## Biaxial strain in the (001) plane needed for the target density of MoO3 (P2_1/m)

At which biaxial strain in the (001) plane does the density of MoO3 (P2_1/m) come to 4.70 g/cm³, within 0.01 g/cm³? We answer this with r2SCAN+rVV10 calculations in the unnamed code. Only the settings 0, +1.5, +3 and +4.5 % are available for runs.

Run 1 at 0 % gives 4.84 g/cm³. It is known that stretching a crystal usually lowers its density. With the value too high, the next setting is +3 %, and it gives 4.75 g/cm³.

A straight line through the last two runs reaches the target at about +4.7 %. The nearest available setting, +4.5 %, gives 4.69 g/cm³. This is within tolerance of the target, so the search ends.

Each run from this report appears below in the sequence in which it was made.

| strain (%) | density (g/cm³) |
|---|---|
| 0 | 4.84 |
| 3 | 4.75 |
| 4.5 | 4.69 |